This section determines, by PBEsol calculations in VASP, the share of Hg replaced by Be that brings the transverse speed of sound of HgTe (zinc blende) to 1.29 km/s with a tolerance of 0.07 km/s. Calculations can be run only at the following settings: 0, 25, 75 and 100 %.

A first calculation at 25 % returns 1.53 km/s. This is above the target, and a single run does not show which way to move, so a second run is made at 100 %. It gives 2.82 km/s.

The last two points, joined by a straight line, meet the target at around 11 %. Taking the nearest available setting, 0 %, the result is 1.34 km/s. The result is within tolerance, which concludes the search.